# Determination of the strain along [001] under uniaxial stress at which ZnSe (zinc blende) attains a target volume per atom

To locate the strain along [001] under uniaxial stress giving a volume per atom of 22.21 Å³ (within 0.02 Å³) for ZnSe (zinc blende), a series of SOGGA calculations was run in VASP 6.6.1. The grid of settings comprised -3, -1.5, 0, +1.5 and +3 % only.

A first calculation was made at 0 % and gave 22.16 Å³. The result was too low. It is known that stretching a crystal usually gives it more volume. The search therefore moved to +1.5 %, and this run gave 22.24 Å³. Although the target of 22.21 Å³ fell between the results of the adjacent settings 0 % and +1.5 %, neither was within the tolerance. The nearest result was 22.24 Å³, obtained with +1.5 %. Interpolating linearly gave an estimate of about +0.9 % for the target.